We want to find the pressure at which MgB2 (P6/mmm) has a basal-plane Drude plasma energy of 7.27 eV, within 0.01 eV. The runs are done with PBE, using GPAW. It is worth stating the constraint explicitly: the only settings available for runs are 0, 3, 6 and 9 GPa.

A first run at 0 GPa yields 7.17 eV.

The first run used a setting at one end of the available range, and its value came out too low. Only settings on one side remain, so the next run uses 3 GPa. It gives 7.23 eV.

A linear estimate from the last two runs puts the target at roughly 5.0 GPa. The nearest setting is 6 GPa, which gives 7.27 eV.

This is within the tolerance, and the search is complete after three runs.